Here we search for a cohesive energy of 2.648 eV/atom, within 0.090 eV/atom, among 8 crystals with the zinc-blende structure. Candidates are calculated one at a time with PBEsol in VASP. Before these calculations, all structures were relaxed with AFQMC.

Each candidate comes with a known mean atomic mass, shown in this table.

```
candidate	mean atomic mass (u)
InP	73
SiGe	50
GeC	42
BeSe	44
CdS	72
BAs	43
CdSe	96
GaAs	72
```

Among crystals with the zinc-blende structure, earlier results show the cohesive energy mostly falling as the mean atomic mass rises: a higher mean atomic mass usually means a lower cohesive energy. This guides the search.

For BeSe, our first candidate, the calculation gives 4.311 eV/atom. That is too high, so the next candidate should have a higher mean atomic mass: InP, with 73 u. It gives 3.526 eV/atom. We need a lower result, which points to a higher mean atomic mass. CdSe, with 96 u, gives 2.667 eV/atom. That is close enough to the target of 2.648 eV/atom, so the search ends with this crystal after three runs.